### BN (R3m): adjusting number of layers to reach a target minimum direct gap

We look for the number of layers that brings the minimum direct gap of BN (R3m) to 4.358 eV, within 0.020 eV, calculating each setting with LDA in FLEUR MaX-R8.1. Structural relaxation was done beforehand, with rev-vdW-DF2. Only the settings 1, 2, 3 and 4 layers are available, so the search is limited to these values.

Run one is at 4 layers. It gives 4.091 eV. The value from the first run, made at the extreme setting, is too low. With only one direction left, we take 3 layers next. The result is 4.229 eV. The step helped but was too small. A run further along, at 1 layer, gives 4.537 eV. The target lies between the results at 1 layer and 3 layers, so we run at 2 layers, which lies between them. It gives 4.367 eV. The value lies within the tolerance of the target, so no further runs are needed.